## Selection from crystals of four elements by volume per atom

Which of 12 crystals of four elements has a volume per atom of 14.7 Å³, within 0.7 Å³, is examined here with PBEsol in VASP 6.6.1, the volume per atom being calculated for one candidate at a time.

For all candidates the mean atomic mass is available beforehand, as given below.

<table>
<tr><th>candidate</th><th>structure</th><th>mean atomic mass (u)</th></tr>
<tr><td>Cd2Hg3Te3Se2</td><td>Imm2</td><td>137</td></tr>
<tr><td>BaTiPbO4</td><td>I4mm</td><td>65</td></tr>
<tr><td>KLaTa2O6</td><td>P4/mmm</td><td>64</td></tr>
<tr><td>AlGa2SbAs2</td><td>C2</td><td>73</td></tr>
<tr><td>Zr3HfWC5</td><td>R3m</td><td>70</td></tr>
<tr><td>Ca3MgOF6</td><td>Pmn2_1</td><td>25</td></tr>
<tr><td>In3SbAsP</td><td>P3m1</td><td>95</td></tr>
<tr><td>In4SbAs2P</td><td>Pm</td><td>95</td></tr>
<tr><td>ScInGeSe4</td><td>I-4m2</td><td>78</td></tr>
<tr><td>Zr4Te3SeS4</td><td>R3m</td><td>80</td></tr>
<tr><td>MnH4Br2O2</td><td>C2/m</td><td>28</td></tr>
<tr><td>Li2AlNiO4</td><td>C2/m</td><td>20</td></tr>
</table>

In earlier results for crystals of four elements, crystals with a higher mean atomic mass were mostly found to have a larger volume per atom, and this was taken into account in choosing the next candidate. The first crystal examined is AlGa2SbAs2, and its volume per atom is 24.6 Å³. The value is too high, and Ca3MgOF6, having a lower mean atomic mass of 25 u, is therefore examined. It gives 13.3 Å³. The last two results, joined by a straight line, indicate a mean atomic mass of approximately 31 u. The candidate closest to this, MnH4Br2O2 (28 u), gives 14.3 Å³. This crystal is therefore the one that was sought, and the search was concluded after three runs.